Which of 11 films that contain tellurium has an ionisation energy of 4.8 eV, to within 0.1 eV? I answer it with PBE in GPAW, one candidate after another.

Here is the band gap for each candidate, as known from earlier calculations.

| candidate | crystal structure | film | band gap (eV) |
|---|---|---|---|
| TlSbTe2(11-20) | R-3m | 9.0 Å | 0.89 |
| Sb4Te5Se(010) | Cm | 8.5 Å | 0.93 |
| Cd3TeSeS(11-20) | P3m1 | 4.4 Å | 1.97 |
| ZrGeTe4(110) | Cmc2_1 | 11.5 Å | 0.48 |
| Sc2GeTe2Se2(100) | Imm2 | 8.5 Å | 0.56 |
| Cd6Te5Se(10-10) | P31m | 20.8 Å | 0.97 |
| Li4Cu2Te3(111) | – | 11 Å, Cu at the surface | 0.92 |
| CdHgTeSe(11-20) | – | 9 Å, Te at the surface | 1.20 |
| MgCdTe2(11-20) | P3m1 | 4.6 Å | 2.55 |
| TeO3(100) | Pnma | 7.9 Å | 0.66 |
| MgTe(110) | zinc blende | 11.5 Å | 2.48 |

Earlier results for films that contain tellurium show that those with a larger band gap mostly have a higher ionisation energy, and I use that to guide the choice. First comes Cd6Te5Se(10-10). Its ionisation energy is 5.3 eV. Too high, so I move to a smaller band gap. TeO3(100) has 0.66 eV and comes out at 8.9 eV. Against the rule of thumb, TeO3(100) takes me further from the target. Clearly more than the band gap matters. Since the result lies above the target, I pick ZrGeTe4(110), whose band gap is smaller at 0.48 eV. It gives 4.7 eV. This lies within the tolerance, so the search ends with this crystal after three runs.